The pressure at which the band gap of AgSbSe2 (P3m1) reaches 0.555 eV, within 0.020 eV, is sought by calculations with r2SCAN in VASP. Calculations are available for 0, 2, 4 and 6 GPa only.

The search is started at 4 GPa, which gives 0.435 eV. The value is too low. Since one run does not show which way to go, a second run is made at 0 GPa, giving 0.656 eV. A straight line through the last two runs reaches the target at about 1.8 GPa. The nearest available setting, 2 GPa, gives 0.550 eV. The target is thus met within the tolerance after three runs.